Among 8 crystals of space group P2/m that contain platinum, the one with a net spin moment per atom of 1.45 μB, within 0.03 μB, is sought. The net spin moment per atom is calculated for one candidate at a time, with PBEsol in Quantum ESPRESSO 7.5. For each candidate, mean nearest-neighbour distance has already been calculated. The results are given in the table.

| candidate | mean nearest-neighbour distance (Å) |
|---|---|
| Co4NiCu2Pt | 2.4736 |
| Ni2PdPt | 2.5940 |
| CoNi2Pt | 2.5421 |
| FeCoNiPt | 2.5403 |
| Co5Pt | 2.4550 |
| CoPd2Pt | 2.6901 |
| FeNiPt2 | 2.6167 |
| CoNiPdPt | 2.5939 |

It has been found for crystals of space group P2/m that contain platinum that, where the mean nearest-neighbour distance is larger, the net spin moment per atom is mostly smaller. This guides the search.

1. The first choice is CoNi2Pt, with a result of 0.87 μB.
2. The value is too low. The next candidate, Co4NiCu2Pt, has a smaller mean nearest-neighbour distance (2.4736 Å). For it, 0.97 μB is obtained.
3. This is too low. So a crystal with a smaller mean nearest-neighbour distance is taken next: Co5Pt, with 2.4550 Å. It gives 1.46 μB.

The crystal sought has therefore been found.